At which thickness of a hydrogen-capped film with (001) faces does the ionisation energy of Si (diamond) reach 5.38 eV, within 0.03 eV? This is answered with HSE06@PBE calculations in GPAW. Structures: relaxed with PBEsol prior to these calculations. The available settings are limited to 5.4, 10.9, 16.3 and 21.8 Å.

First run, at 5.4 Å: 5.80 eV. Run one sat at the edge of the available settings and came out too high. With one side left to search, 10.9 Å is next. Result: 5.36 eV. The result lies within tolerance. Total: two runs.